Finding a wanted ionisation energy among films that contain nickel

Using PBEsol in the unnamed plane-wave code, I calculate the ionisation energy of one candidate at a time until one of 10 films that contain nickel reaches 4.07 eV, within 0.10 eV.

The table shows the mean nearest-neighbour distance of the candidates, taken from earlier calculations.

| candidate | crystal structure | film | mean nearest-neighbour distance (Å) |
|---|---|---|---|
| MnNiF6(11-20) | R-3 | 12.4 Å | 1.814 |
| CsNiCl3(11-20) | P6_3/mmc | 14.2 Å | 2.567 |
| NiWO4(110) | P2/c | 7.1 Å | 1.862 |
| Y2ZnNiO6(11-20) | R-3 | 10.9 Å | 1.941 |
| NiMoO4(110) | Cmcm | 4.7 Å | 1.839 |
| BaNiO3(11-20) | P6_3mc | 5.6 Å | 1.998 |
| TiNiO3(0001) | R-3 | 9.0 Å | 1.869 |
| NiP2(001) | Pa-3 | 5.4 Å | 2.134 |
| HfNiGe(110) | half-Heusler | 8.2 Å | 2.433 |
| SrNiO2(001) | Cmcm | 7.4 Å | 2.001 |

Earlier results on films that contain nickel link a larger mean nearest-neighbour distance to a lower ionisation energy in most cases, and I rely on that when picking candidates. For NiWO4(110), the first crystal I calculate, the result is 7.06 eV. Too high, so the next candidate should have a larger mean nearest-neighbour distance. I pick HfNiGe(110), with 2.433 Å, which gives 4.10 eV. With this crystal I have found the one with 4.07 eV, after two runs in all.